At which biaxial strain in the (100) plane does the volume per atom of Sb4Te5Se (Cm) reach 31.73 Å³, within 0.06 Å³? We answer this with PET-OMat-S+D3(BJ) calculations in UPET 0.3.1. Only the settings 0, +1, +2 and +3 % are available for runs.

The search begins at 0 %, with a result of 30.84 Å³. So far the result is too low. We know that stretching a crystal usually gives it more volume. This points to +1 % as the next setting, which gives 31.26 Å³. Fitting a straight line to the last two results puts the target near +2.1 %. The run at +2 %, the nearest setting, gives 31.70 Å³. The deviation from the target of 31.73 Å³ is within the tolerance, so no further runs are needed.